**Finding the right biaxial strain in the (0001) plane for a chosen mean nearest-neighbour distance in MnCoNi (P3m1)**

We want the biaxial strain in the (0001) plane at which MnCoNi (P3m1) has a mean nearest-neighbour distance of 2.377 Å, to within 0.002 Å, and we find it with PBEsol calculations in VASP. The choice is limited to the settings that can actually be calculated, namely -3, -1.5, 0, +1.5 and +3 %.

To begin with, a run at 0 % gives 2.390 Å. The value so far is too high. Since stretching a crystal usually moves its atoms apart, the next setting to try is -3 %, which gives 2.357 Å.

A linear estimate from the last two runs points to about -1.2 %. The nearest setting we can use is -1.5 %, and it gives 2.376 Å. That is within the tolerance, so the search ends here after three runs.